The question addressed here is which of 11 crystals that contain vanadium reaches a formation energy of -1.450 eV/atom, allowing a deviation of 0.070 eV/atom. Candidates were calculated singly with PET-MAD-S 1.6 in UPET. For each candidate, the mean nearest-neighbour distance has already been calculated. These values are collected below.

| candidate | structure | mean nearest-neighbour distance (Å) |
|---|---|---|
| V3Pt | Pm-3n | 2.466 |
| Zr4HfV2N7 | Cm | 2.157 |
| ZrTi2VSi4 | Pmm2 | 2.557 |
| Sc2VN3 | P-3m1 | 2.151 |
| VSi2 | P6_222 | 2.464 |
| ZrVSi2 | Immm | 2.568 |
| V2WGe6 | C222 | 2.586 |
| ZrVCN | P4/mmm | 2.171 |
| K2VAgS4 | Fddd | 2.488 |
| VAlGe2 | R3m | 2.486 |
| ZrTiV2Si4 | Pmmm | 2.563 |

Within crystals that contain vanadium, the mean nearest-neighbour distance and the formation energy have mostly risen together in earlier results, those with a larger mean nearest-neighbour distance having a higher formation energy. The next candidate is chosen accordingly.

For ZrVSi2, the first candidate, the calculated formation energy is -0.324 eV/atom.

To lower the result, a candidate with a smaller mean nearest-neighbour distance is needed. ZrVCN, at 2.171 Å, gives -0.995 eV/atom.

The next candidate is Sc2VN3, selected for its smaller mean nearest-neighbour distance of 2.151 Å, since the previous value was too high. Its result is -1.880 eV/atom.

The value lies below the target. Zr4HfV2N7, whose mean nearest-neighbour distance is larger at 2.157 Å, is therefore calculated next and gives -1.693 eV/atom.

No untried candidate has a mean nearest-neighbour distance in the range from 2.157 Å to 2.171 Å, which is where the results so far and the guiding rule place the wanted crystal. The search therefore stops here. The nearest value obtained was -1.693 eV/atom, for Zr4HfV2N7.